**Candidates among films with (11-20) faces for a required minimum direct gap**

A minimum direct gap of 1.20 eV, within 0.08 eV, was sought among 8 films with (11-20) faces by calculating one candidate at a time with PBEsol in SIESTA.

Values of the mean nearest-neighbour distance, obtained in earlier calculations, are available for all candidates and are listed below.

| candidate | crystal structure | film | mean nearest-neighbour distance (Å) |
|---|---|---|---|
| HgZnTe2(11-20) | P3m1 | 9.0 Å | 2.664 |
| LiAlO2(11-20) | R-3m | 5.6 Å | 1.867 |
| ZnCdPF(11-20) | P-6m2 | 4.0 Å | 2.285 |
| LiInO2(11-20) | R-3m | 6.4 Å | 2.018 |
| MgCdS2(11-20) | P3m1 | 4.1 Å | 2.416 |
| CdHgS2(11-20) | P3m1 | 8.3 Å | 2.488 |
| SrCuSb(11-20) | P6_3/mmc | 4.5 Å | 2.707 |
| TlSbPBr(11-20) | R3m | 6.0 Å | 2.744 |

For films with (11-20) faces, earlier results indicate that the minimum direct gap is mostly smaller where the mean nearest-neighbour distance is larger. This was taken into account when the candidates were chosen.

The calculation for CdHgS2(11-20), taken first, gave 1.60 eV. Too high a result led to the choice of a crystal with a larger mean nearest-neighbour distance, namely HgZnTe2(11-20) (2.664 Å), which yielded 1.66 eV. Against the rule of thumb, HgZnTe2(11-20) led away from the target. The mean nearest-neighbour distance is thus not the sole factor, and further candidates were considered. As the value exceeded the target, TlSbPBr(11-20), whose mean nearest-neighbour distance is larger at 2.744 Å, was calculated next and gave 0.82 eV. A straight line through the last two results places the target at a mean nearest-neighbour distance of about 2.708 Å. Of the remaining candidates, SrCuSb(11-20) comes nearest (2.707 Å), and it gave 1.22 eV. With this, the sought crystal was found after four runs in total.